Our goal is an effective electron mass of 0.28 mₑ, within 0.01 mₑ, and the candidates are 10 crystals with the wurtzite structure. Each is calculated separately with r2SCAN using the unnamed code. The band gap of every candidate is already known from earlier calculations, as the following table shows.

\begin{tabular}{lr}
\hline
candidate & band gap (eV) \\
\hline
BN & 5.8 \\
GaN & 2.4 \\
AlP & 2.3 \\
MgS & 4.2 \\
CdSe & 1.1 \\
CdTe & 1.2 \\
InP & 1.1 \\
SiC & 2.7 \\
ZnS & 2.8 \\
CdS & 1.6 \\
\hline
\end{tabular}

Earlier results for crystals with the wurtzite structure show that those with a larger band gap mostly have a larger effective electron mass as well. This trend guides the choice of which candidate to try next. The search begins with GaN, which yields 0.18 mₑ. That result is too low, so a crystal with a larger band gap comes next: MgS, whose band gap is 4.2 eV. It gives 0.28 mₑ. This crystal is therefore the one the search was looking for.